At which pressure does SrSe (rock salt) have a band gap of 2.47 eV, to within 0.02 eV? We address this with r2SCAN calculations in VASP 6.6.1. The set of possible settings was limited to 0, 2, 4 and 8 GPa.

The first run, at 0 GPa, gives 2.65 eV. Since the first setting lies at one end of the range, a result that is too high leaves only one side open. The search moves to 2 GPa. This run gives 2.56 eV.

Fitting a straight line to the last two runs points to about 4.0 GPa. We take 4 GPa as the nearest option. The result is 2.48 eV. The result is within the tolerance. No further runs are needed.